# Finding the pressure that gives Al2CoNi (P4/mmm) its target density

This memo tracks a search: for Al2CoNi (P4/mmm), what pressure brings the density to 6.506 g/cm³ within 0.020 g/cm³? Each run uses MACE-MPA-0 in MACE. The choice is restricted to the settings we can actually run, which are 0, 4, 8, 12 and 16 GPa.

Our first run is at 0 GPa. It comes out at 6.036 g/cm³. So far the result is too low. We know that pressure raises the density, so that points to 8 GPa as the next setting. It gives 6.284 g/cm³.

The straight line through the two most recent runs hits the target around 15.2 GPa. At 16 GPa, the nearest available setting, we get 6.500 g/cm³. Close enough to the target of 6.506 g/cm³, so we are done after three runs.